Finding, among crystals that contain chlorine, a crystal that meets a required effective hole mass

This section follows a search among 10 crystals that contain chlorine for an effective hole mass of 0.42 mₑ, within 0.05 mₑ, in which the candidates are calculated one at a time with PBEsol in VASP.

Previous calculations have already established the band gap of the candidates, and these values are listed here.

```json
[
  {"candidate": "Cs4Pb4Br11Cl (Pm)", "band gap (eV)": 2.8},
  {"candidate": "RbCl (CsCl type)", "band gap (eV)": 4.9},
  {"candidate": "Rb2CdPbCl6 (P4/mmm)", "band gap (eV)": 0.9},
  {"candidate": "InAgCl2 (R-3m)", "band gap (eV)": 1.4},
  {"candidate": "Ca2ZnCl2O2 (I4/mmm)", "band gap (eV)": 1.9},
  {"candidate": "CsRbLiInCl6 (R3m)", "band gap (eV)": 3.3},
  {"candidate": "LiCl (rock salt)", "band gap (eV)": 6.4},
  {"candidate": "Cs2Ge2I3Cl3 (P-4m2)", "band gap (eV)": 0.3},
  {"candidate": "RbInBrCl (P4mm)", "band gap (eV)": 2.4},
  {"candidate": "Na2HCl (P4/mmm)", "band gap (eV)": 3.2}
]
```

In earlier results for crystals that contain chlorine, the band gap and the effective hole mass have mostly risen together, so that a larger band gap points to a larger effective hole mass. This serves as a guide for the search.

A first calculation, for Cs4Pb4Br11Cl, gives 1.60 mₑ.

As the last result is too high, we move to Cs2Ge2I3Cl3, whose band gap is smaller at 0.3 eV, and obtain 0.04 mₑ.

On a linear estimate from the last two results, the target corresponds to a band gap of roughly 0.9 eV. The closest remaining candidate is Rb2CdPbCl6, at 0.9 eV, which yields 0.23 mₑ.

The last two results, read as a straight line, place the target at a band gap of about 1.5 eV. This points to InAgCl2, the nearest of the remaining candidates at 1.4 eV, which gives 0.53 mₑ.

With the value of 0.53 mₑ for InAgCl2 as the nearest result, the search has reached its end. What has been computed so far, read together with the rule that shaped the search, requires a band gap between 0.9 eV and 1.4 eV. Among the candidates still untried, none has a band gap in that range.